Debye temperature among crystals that contain caesium

Which of 12 crystals that contain caesium has a Debye temperature of 247 K, within 6 K? The Debye temperature is calculated with PBE in the unnamed plane-wave code, one candidate at a time.

Already available is the mean atomic mass of every candidate, as shown below.

| candidate | structure | mean atomic mass (u) |
|---|---|---|
| CsYWMoO8 | P3m1 | 52.47 |
| CsScMo2O8 | P-3m1 | 41.48 |
| Cs4RbCa2As3 | I4/mmm | 92.20 |
| CsRbBr2 | P4/mmm | 94.55 |
| CsInWMoO8 | P3m1 | 54.63 |
| Cs2Pb2IBr5 | I4/mmm | 120.66 |
| Cs2MoCl6 | Fm-3m | 63.83 |
| CsLiCrO4 | F-43m | 36.55 |
| Cs2HfCl6 | Fm-3m | 73.00 |
| Cs2TiCl6 | Fm-3m | 58.49 |
| Cs5Ca2As3 | I4/mmm | 96.95 |
| Cs2WCl6 | Fm-3m | 73.60 |

For crystals that contain caesium, earlier results indicate that the Debye temperature is mostly lower where the mean atomic mass is higher. The choice of candidates follows this trend. We start with Cs2Pb2IBr5: 123 K. Below target, so the search moves to Cs2MoCl6, with a lower mean atomic mass (63.83 u), and obtains 109 K. The result for Cs2MoCl6 moved away from the target, against the rule of thumb, so the mean atomic mass is not all that counts. The search continues. To bring the value up, CsLiCrO4 is chosen for its lower mean atomic mass of 36.55 u. It yields 247 K. This value matches the target of 247 K within the tolerance, so the search ends with this crystal.